# Finding the share of In replaced by Ga at which InHgPSe (R3m) reaches a target lattice parameter a

Using the unnamed code at the PBE0 level, I search for the share of In replaced by Ga that brings the lattice parameter a of InHgPSe (R3m) to 4.2288 Å, with a tolerance of 0.0030 Å. For this question I was limited to 0, 7.69, 14.29 and 25 %.

My first run, at 25 %, gives 4.1791 Å.
My first result, obtained at one limit of the settings, was below the target. With only one direction left to explore, I ran 7.69 % next and obtained 4.2108 Å.
Since the previous step went the right way but not far enough, the next run is at 0 %. The result is 4.2302 Å.
This is close enough to 4.2288 Å to meet the tolerance, and I stopped there.